**Locating a wanted minimum direct gap among crystals that contain carbon**

Among 13 crystals that contain carbon, the aim is to find a crystal with a minimum direct gap of 7.719 eV, within 0.200 eV. The calculations use PBE in VASP 6.6.1 and treat one candidate at a time. Values of the mean nearest-neighbour distance for all candidates come from earlier calculations and are shown here.

```
candidate	mean nearest-neighbour distance (Å)
Sr2P2CCl2 (C2/m)	2.38
Sr2SiCO6 (R32)	1.66
MgCdC2S6 (R-3)	1.90
Sn2CN4 (Pm)	1.78
MgZrSeC (P3m1)	2.22
Li2CO3 (P6_3/mcm)	1.59
SiC3 (P-4m2)	1.70
Rb4Si2GeCS2 (Cm)	2.56
BaCNClO (P2_1/m)	1.92
BaMgC2O6 (R-3c)	1.53
TiSiC2 (Pm)	1.93
CO2 (Pna2_1)	1.39
Ca4TeCI2 (C2/m)	2.80
```

Since earlier results for crystals that contain carbon show that those with a larger mean nearest-neighbour distance mostly have a smaller minimum direct gap, the mean nearest-neighbour distance of each candidate offered a guide to where its minimum direct gap would lie. For the first candidate, MgCdC2S6, the calculated minimum direct gap is 1.378 eV. This is too low, so a crystal with a smaller mean nearest-neighbour distance is next: CO2, whose mean nearest-neighbour distance is 1.39 Å. It gives 7.825 eV. CO2 meets the target with 7.825 eV, after two runs.